The biaxial strain in the (001) plane is sought at which La3InN (Pm-3m) has a volume per atom of 28.3 Å³, to within 0.1 Å³. The volume per atom is calculated with PET-OMat-S using UPET. Runs can be performed at 0, +1.5, +3 and +4.5 %, and at no other setting.

A first calculation at 0 % gives 27.2 Å³.

It is known that stretching a crystal usually gives it more volume. As the value was too low, the search moved to +3 %, and the result was 28.4 Å³.

The deviation from the target is within the tolerance. The search therefore ends.